The question addressed here is at which share of Se replaced by S the lattice parameter b of TaMoSe4 (single layer) comes to 5.659 Å within 0.010 Å. Calculations with LDA in SIESTA 5.4.2 provide the answer. Runs can be carried out at 0, 25, 50, 75 and 100 %, and at no other setting.

The opening run is made at 25 % and gives 5.732 Å. The value is above the target, but one result cannot show how the setting should change. A second run at 50 % gives 5.664 Å. The target of 5.659 Å is thereby met within the tolerance, and the search ends after two runs.